**A crystal with the wanted maximum zone-centre phonon frequency without LO shift among crystals of space group I4/mmm**

The aim is to find, among 11 crystals of space group I4/mmm, one with a maximum zone-centre phonon frequency without LO shift of 529.2 cm⁻¹, within 50.0 cm⁻¹. We calculate the maximum zone-centre phonon frequency without LO shift for one candidate at a time with PBEsol in VASP. Earlier calculations give the mean nearest-neighbour distance of each candidate, listed below.

```
candidate  mean nearest-neighbour distance (Å)
SrCu2Ge2                                2.6088
AgAuSn                                  2.7680
Gd2TeO2                                 2.4905
SmMn2Si2                                2.4802
CaAu2Si2                                2.5914
NiIr2Si6                                2.3989
BaBe2As2                                2.5284
YAg2B2C                                 1.9461
Nb2Mo                                   2.7570
BaAg2As2                                2.8230
Ag2PdH4                                 1.8464
```

The choice is guided by earlier results for crystals of space group I4/mmm, where the maximum zone-centre phonon frequency without LO shift is mostly lower when the mean nearest-neighbour distance is larger. Starting with Ag2PdH4, we get 1657.1 cm⁻¹. Since that is too high, we pick CaAu2Si2, whose mean nearest-neighbour distance is larger at 2.5914 Å. Its result is 448.6 cm⁻¹. Drawing a straight line through the last two points, the target should sit near a mean nearest-neighbour distance of 2.5417 Å. BaBe2As2 is nearest among those left, with 2.5284 Å, and comes out at 510.1 cm⁻¹. That fits, so the search stops with this crystal.